We ask at which biaxial strain in its plane the band gap of ZnPbTe2 (single layer) reaches 2.254 eV, within 0.020 eV. We answer this with PBE0@PBE calculations in GPAW. The crystal structures were relaxed beforehand with PBE. Calculations are available only at -0.5, 0, +0.5 and +1 %.

At 0 %, the first calculation yields 2.346 eV.
This is above the target. We probe a second setting, +1 %, to find the trend. The result is 2.149 eV.
A linear estimate places the target near +0.47 %. The closest available setting is +0.5 %. The run gives 2.247 eV.
The search is complete after three runs, as this result lies within the tolerance.